Problem: which of 12 crystals of three elements has a density of 3.4 g/cm³, within 0.3 g/cm³? The density is calculated with PET-OMat-S in UPET 0.3.1, one candidate at a time. The following table lists the mean atomic mass of the candidates, which is known beforehand.

| candidate | mean atomic mass (u) |
|---|---|
| CuWN2 (P6_3/mmc) | 69 |
| MnFe4Co (Pm) | 56 |
| MgIn2Se4 (I-42m) | 81 |
| Al3GaSb4 (R3m) | 80 |
| GaB3P4 (Amm2) | 28 |
| Ti2ZnSi (Pmmm) | 47 |
| BaCd2Sb2 (P-3m1) | 121 |
| LaAlO3 (cubic perovskite) | 43 |
| InNi4Bi (F-43m) | 93 |
| CoNiSn2 (Pnnm) | 89 |
| Zn3P2O8 (C2/c) | 30 |
| MnZnO3 (R-3) | 34 |

Earlier results for crystals of three elements show that those with a higher mean atomic mass mostly have a higher density. This guides the choice of the next candidate. We start with Ti2ZnSi. The result is 5.2 g/cm³. Too high. Next is a crystal with a lower mean atomic mass, namely GaB3P4 (28 u), which gives 3.4 g/cm³. This is the crystal that was looked for. The search took two runs.